### Target mean nearest-neighbour distance of Si2Ge5Sn (R3m): scan in pressure

Calculations with UPET at the PET-OMat-S level are used to find the pressure at which Si2Ge5Sn (R3m) has a mean nearest-neighbour distance of 2.436 Å ± 0.003 Å. The data set contains runs at 0, 1.5, 3 and 4.5 GPa and at no other settings.

The first run, at 4.5 GPa, gives 2.418 Å.

Value so far: too low. Physically, pressure usually brings the atoms closer together. The search therefore moves to 1.5 GPa, with the result 2.451 Å.

The last two runs, joined by a straight line, give an estimate of 2.9 GPa. At 3 GPa, the nearest setting available, the result is 2.434 Å.

This is within the tolerance, and the search ends.